Target: a mean nearest-neighbour distance of 1.97 Å ± 0.01 Å for MgZn3Cd2O6 (Cm). Runs with PET-OMat-S+D3(BJ) in UPET vary the pressure until the target is met. Runs are possible only at 0, 5, 10 and 15 GPa.

We start at 15 GPa and get 1.95 Å. The value so far is too low. Since pressure usually brings the atoms closer together, the next run uses 10 GPa. It gives 1.97 Å. This meets the target of 1.97 Å within the tolerance, and the search stops.